For LaS (rock salt), the pressure is varied until the lattice parameter a lies within 0.0030 Å of 5.8735 Å. The lattice parameter a at each setting is calculated with PET-MAD-S 1.6 in UPET. Runs are available only at 0, 1, 2 and 3 GPa.

The first run, at 0 GPa, gives 5.8943 Å. The last result is too high. Given that pressure usually shortens the lattice parameters, the search continues with 2 GPa. The result there is 5.8535 Å. A straight line through the last two runs reaches the target at about 1.0 GPa. The nearest available setting, 1 GPa, gives 5.8739 Å. The result matches the target of 5.8735 Å within the tolerance, so the search stops after three runs.